This section shows how to search a set of 11 crystals of space group P3m1 for a density of states near the Fermi level of 0.44 states/eV per atom, within 0.02 states/eV per atom. The density of states near the Fermi level of each candidate is calculated in turn with PBE in GPAW 26.7.0. The geometry of each crystal was fixed in advance by a relaxation with LDA. We already know the mean atomic mass of all candidates. It is listed below.

```
candidate,mean atomic mass (u)
HfTaNbC3,81.40
AlGa3PN3,38.64
TiTaNbC3,59.63
HfMoAsC,90.34
Ti2TaCu3,77.89
HfMoPC,79.36
YCoTeSe,88.60
HfMoCN,75.11
Ga3SbAsP,72.80
HfMoCO,75.61
CdSiSb2,96.00
```

Earlier results for crystals of space group P3m1 show that those with a higher mean atomic mass mostly have a higher density of states near the Fermi level. We use this trend to guide our choice.

The first candidate is HfMoAsC, with a calculated density of states near the Fermi level of 0.47 states/eV per atom. This is too high, so we next choose a crystal with a lower mean atomic mass: YCoTeSe, whose mean atomic mass is 88.60 u. It gives 0.67 states/eV per atom. Against our expectation, YCoTeSe takes us further from the target. Evidently the mean atomic mass does not determine the result on its own. We are above the target, so we look for a lower mean atomic mass. The choice falls on HfMoCN, with 75.11 u, which gives 0.35 states/eV per atom. A straight line through the last two results places the target at a mean atomic mass of about 78.90 u. Of the remaining candidates, HfMoPC comes nearest, with 79.36 u, and it gives 0.44 states/eV per atom. This crystal therefore meets the target of 0.44 states/eV per atom, and the search is complete. It took four runs.